This search fixes the strain along [1-100] under uniaxial stress for which Ru (hcp) reaches a volume per atom of 13.60 Å³, give or take 0.01 Å³. Calculations: r2SCAN+D3(BJ)-ATM, the unnamed code. We can run the calculations only at 0, +1.2, +2.4 and +3.6 %.

The run at 0 % gives 13.42 Å³.

We know that stretching a crystal usually gives it more volume. With the value too low, the next setting is +2.4 %, and it returns 13.60 Å³.

The result falls within the tolerance, and the search ends.